## A beginner's guide to choosing among crystals that contain zinc by minimum optical phonon frequency

Using PET-OMat-S in UPET, we calculate the minimum optical phonon frequency of one candidate at a time, looking among 16 crystals that contain zinc for one that gives 42 cm⁻¹ within 5 cm⁻¹.

From earlier calculations, we already know the bulk modulus of each candidate. They are listed here.

```json
[
  {"candidate": "ZrZn2", "structure": "cubic Laves", "bulk modulus (GPa)": 101},
  {"candidate": "KEuZn5Pd5", "structure": "Cmm2", "bulk modulus (GPa)": 78},
  {"candidate": "ZnSnAsP", "structure": "Pmm2", "bulk modulus (GPa)": 59},
  {"candidate": "ZnAu5", "structure": "R32", "bulk modulus (GPa)": 124},
  {"candidate": "Mg5Zn3Se7S", "structure": "R3m", "bulk modulus (GPa)": 49},
  {"candidate": "Sc2ZnPb", "structure": "P4/mmm", "bulk modulus (GPa)": 66},
  {"candidate": "Zn2TeSe", "structure": "R3m", "bulk modulus (GPa)": 48},
  {"candidate": "MgZnO2", "structure": "R-3m", "bulk modulus (GPa)": 153},
  {"candidate": "ZnFe2Co", "structure": "P4/mmm", "bulk modulus (GPa)": 141},
  {"candidate": "ZnBeTeS", "structure": "Cm", "bulk modulus (GPa)": 60},
  {"candidate": "LaZnAuSb2", "structure": "P3m1", "bulk modulus (GPa)": 50},
  {"candidate": "MgZn5Se2S4", "structure": "P3m1", "bulk modulus (GPa)": 61},
  {"candidate": "SrTiZnNi2", "structure": "Amm2", "bulk modulus (GPa)": 52},
  {"candidate": "ZnNi2Pb", "structure": "Heusler", "bulk modulus (GPa)": 111},
  {"candidate": "Ti3Zn", "structure": "Pmm2", "bulk modulus (GPa)": 101},
  {"candidate": "Zn3Al5Au4", "structure": "P-42m", "bulk modulus (GPa)": 87}
]
```

Earlier results for crystals that contain zinc show that those with a higher bulk modulus mostly have a higher minimum optical phonon frequency. We can use this to guide our choice.

To begin, we take ZnBeTeS, which gives 52 cm⁻¹. To bring the value down toward the target, we try SrTiZnNi2, with a lower bulk modulus of 52 GPa. The result is 71 cm⁻¹. Against our expectation, SrTiZnNi2 gives a result further from the target. Clearly more than the bulk modulus matters here, and we carry on. We are above the target, so we go to Zn2TeSe, whose bulk modulus of 48 GPa is lower. This gives 44 cm⁻¹. This is within the tolerance of the target, so this crystal is the one we were looking for.